## Adjusting biaxial strain in the (100) plane to reach a target mean nearest-neighbour distance in MgWS4 (P2/c)

For MgWS4 (P2/c), we look for the biaxial strain in the (100) plane that gives a mean nearest-neighbour distance of 2.318 Å within 0.001 Å. The mean nearest-neighbour distance is calculated with PET-MAD-S 1.6, using UPET. Runs can be done at -4.5, -3, -1.5 and 0 %, and at no other setting.

Starting at 0 %, the calculation gives 2.324 Å. The next run uses -3 % and gives 2.312 Å. This choice follows from two facts: the value so far is too high, and stretching a crystal usually moves its atoms apart. The linear estimate from the last two runs is about -1.5 %. At -1.5 %, the nearest available setting, the result is 2.318 Å. This is within the tolerance, so the search ends.